## Matching a wanted electron affinity within films that contain arsenic

We search 11 films that contain arsenic for an electron affinity of 3.353 eV, within 0.040 eV. Each candidate is calculated in turn with HSE06@PBE in GPAW 26.7.0. The geometries come from an earlier relaxation with PBEsol. For each candidate, the band gap is known from earlier work. The table collects these results.

```
candidate           crystal structure                     film  band gap (eV)
Al2Ga2AsP2Cl3(100)                  –  10 Å, As at the surface           2.02
AlGa2As2P(100)                  I-4m2                    4.0 Å           2.43
AlIn2As3(010)                    Imm2                   12.6 Å           1.58
BaZnAsF(100)                   P4/nmm                    6.3 Å           1.26
AlGa3In2As6(10-10)               P31m                   18.4 Å           1.33
Ga2SbAs(110)                        –   8 Å, Sb at the surface           1.09
Ga3AsP2(100)                    I-4m2                    3.9 Å           2.49
Mg2AsI(11-20)                    P3m1                    8.2 Å           1.97
GaIn2AsP2(010)                   Imm2                   18.4 Å           1.47
Ga4SbAsP2(010)                     Cm                    6.0 Å           0.72
Ga2InAsP2(010)                   Imm2                   18.0 Å           1.20
```

The choice follows a trend seen in earlier results for films that contain arsenic. Those with a larger band gap mostly have a smaller electron affinity. First comes AlIn2As3(010). Its result is 3.723 eV. This is too high. So a crystal with a larger band gap is next: Mg2AsI(11-20), with a band gap of 1.97 eV. It gives 3.357 eV. The crystal matches the target within the tolerance. The search ends.